Goal: a density of 5.426 g/cm³ (within 0.010 g/cm³) for BaTiSO2 (P4/mmm), to be reached by adjusting the pressure. All runs used PBEsol+U in SIESTA. The runs were limited to 0, 2.5, 5 and 7.5 GPa. No other settings were possible.

Started at 0 GPa. Result: 5.129 g/cm³. So far the result was too low. It is known that pressure raises the density. On that basis 5 GPa was chosen next. It gave 5.329 g/cm³. A linear estimate placed the target at about 7.4 GPa. The run was made at 7.5 GPa instead, as the nearest possible setting, and gave 5.420 g/cm³. That met the target within the tolerance. The search was closed after three runs.

All runs described above are listed below in the order they were made.

```
pressure (GPa)  density (g/cm³)
0                         5.129
5                         5.329
7.5                       5.420
```